Here we search for one setting. What biaxial strain in the (001) plane brings the volume per atom of Zn7HgSe4S4 (Pm) to 21.910 Å³? We accept any result within 0.050 Å³. The runs use LAMMPS 22 Jul 2025 with Stillinger-Weber. The answer must come from the settings we can actually run. Those are -1, 0, +1 and +2 %, and only those.

First try: -1 %. This gives 21.799 Å³. Physics tells us that stretching a crystal usually gives it more volume. The value is too low, so we step to 0 %. The result is 22.057 Å³. No setting reaches the target. The target of 21.910 Å³ lies between the results for -1 % and 0 %, which are neighbours, but neither is within the tolerance. The closest is -1 %, with 21.799 Å³. A straight line between the two results reaches the target at about -0.6 %.